## Among mercury-doped crystals: a crystal with a specified substitution energy

One candidate at a time, the substitution energy of 11 mercury-doped crystals is calculated with PBEsol in VASP until one comes to 1.2 eV within 0.2 eV.

The table sets out the distance to the site's neighbours of every candidate, as known from earlier calculations.

```
candidate	crystal structure	defect	mean distance to neighbours (Å)
Ag2BrCl	R-3m	Hg-doped, cell of 28 atoms	2.9953
Al5SbAs4	R3m	Hg-doped, cell of 40 atoms	2.6210
Al2PN	P3m1	Hg-doped, −0.5% biaxial strain in the (0001) plane, cell of 36 atoms	2.4293
Al4NiCu	P3m1	Hg-doped, cell of 24 atoms	2.6947
ZnAg2SiO4	Pc	Hg-doped, cell of 32 atoms	2.2481
Ti3Al8Mo	Imm2	Hg-doped, cell of 24 atoms	2.8328
AlBiO3	R3c	Hg-doped, cell of 40 atoms	2.3187
GaInSbAs	P3m1	Hg-doped, cell of 36 atoms	2.7120
Cs2InAgCl6	Fm-3m	Hg-doped, cell of 40 atoms	2.6963
InAlN2	I-42d	Hg-doped, cell of 40 atoms	2.2265
Al2Ga3InN6	P3m1	Hg-doped, cell of 48 atoms	2.2035
```

Earlier results suggest that, within mercury-doped crystals, the substitution energy is mostly lower where the distance to the site's neighbours is larger. This informs the next choice. The search starts with Hg-doped Al2Ga3InN6, which gives 4.7 eV. As the value is above the target, Hg-doped Al2PN is chosen next for its larger distance to the site's neighbours of 2.4293 Å. It yields 1.9 eV. That is too high. The next candidate has a larger distance to the site's neighbours: Hg-doped Al5SbAs4 (2.6210 Å), which gives 1.2 eV. Close enough to 1.2 eV, so this crystal is the one looked for.